## Required strain along [110] under uniaxial stress for a target volume per atom in Ca2ZnN2 (I4/mmm)

The volume per atom of Ca2ZnN2 (I4/mmm) depends on the strain along [110] under uniaxial stress. Target: 16.477 Å³, tolerance 0.020 Å³. Each run is a PBE calculation in CP2K. The run grid is fixed at -2.4, -1.2, 0, +1.2 and +2.4 %. Points between these settings cannot be run.

At 0 %, the first calculation gives 16.354 Å³. The value so far is too low. Since stretching a crystal usually gives it more volume, the next setting is +1.2 %. It gives 16.477 Å³. This falls within the tolerance, and the search is done.